Al3InAs2P2 (Pmm2): determination of the biaxial strain in the (010) plane that yields a target volume per atom

The biaxial strain in the (010) plane at which the volume per atom of Al3InAs2P2 (Pmm2) equals 23.484 Å³ within 0.060 Å³ is sought. Calculations are carried out with GFN1-xTB in tblite 0.8.0. The available settings are limited to -1.5, 0, +1.5 and +3 %, and no runs are possible at other values.

At +1.5 %, a value of 23.064 Å³ is obtained in the first run.

So far the result is too low. It is known that stretching a crystal usually gives it more volume. The search is therefore moved to +3 %, and 23.509 Å³ is obtained.

The target is thereby met within the tolerance, so no further runs are made.

An exact value of 23.484 Å³ is expected at roughly +2.92 %, as estimated by interpolation between runs.